Locating a target effective hole mass among crystals of space group I4_1/amd

The search is for a crystal among 10 crystals of space group I4_1/amd whose effective hole mass is 1.1 mₑ, within 0.2 mₑ. Candidates are calculated one at a time with PBE in Quantum ESPRESSO. Earlier calculations give the band gap of each candidate, as listed below.

```
candidate  band gap (eV)
YTaO4                4.4
AgReS4               1.3
BaCu2O2              1.4
BiVO4                2.7
YGaN2                1.7
YAlN2                1.2
CaWO4                4.4
NbBO4                2.6
LuAlN2               1.4
YInN2                1.1
```

The choice of candidates rests on earlier results for crystals of space group I4_1/amd: in these, a larger band gap usually comes with a larger effective hole mass.

YInN2 is taken first, with a result of 0.6 mₑ.

To raise the value, a crystal with a larger band gap is needed. BaCu2O2, with 1.4 eV, gives 1.0 mₑ.

It is thus the crystal that was looked for.